Aim: among 15 crystals that contain oxygen, find one with a density of 5.97 g/cm³, within 0.20 g/cm³. Candidates are calculated one by one with SevenNet-l3i5 in SevenNet 0.13.0. Each candidate's mean atomic mass is known beforehand and listed below.

```
candidate             structure  mean atomic mass (u)
LaAlO3                   I4/mcm                 42.78
La2CrFeO6                P4/mmm                 48.17
LiLaSn2O6                 I-42m                 47.93
CaSnO3         cubic perovskite                 41.36
La2MgCrO6                   R-3                 45.01
MnSeO4                     Cmcm                 32.98
Li2Ta2SiGeO10                C2                 39.78
GaAgO2                     P3m1                 52.40
ZnSO4                       I-4                 26.91
RbLaZrHfO6                   Cm                 59.01
Sr3Hf2SnO9               P4/mmm                 58.84
GeCO4                       I-4                 24.77
Mg2Ti3O8                 P6_3mc                 24.63
MgBe3O4                    P3m1                 14.42
Na6TaNbO16                   C2                 27.82
```

Earlier results for crystals that contain oxygen show that a higher mean atomic mass mostly goes with a higher density, which guides the choice.

First candidate: Mg2Ti3O8, with a density of 3.65 g/cm³. The result is too low. Next comes La2MgCrO6, whose mean atomic mass is higher (45.01 u). It gives 6.15 g/cm³. This is the crystal that was wanted, and the search ends.